# Search over share of Te replaced by Se for a target lattice parameter a in HfTeS (single layer)

The target is a lattice parameter a of 3.728 Å ± 0.006 Å for HfTeS (single layer). The share of Te replaced by Se is varied, and each setting is evaluated with SevenNet-l3i5 in SevenNet. Only the settings 0, 25, 50, 75 and 100 % can be used for the runs.

At 25 %, the first calculation yielded 3.791 Å. Being above the target, this value calls for a second run to show which way to go. At 0 %, 3.824 Å was obtained. From a straight line through the last two points, the target is expected at approximately 73 %, so the nearest available setting, 75 %, was used next, giving 3.729 Å. This is within the tolerance of the target, and the search was ended after three runs.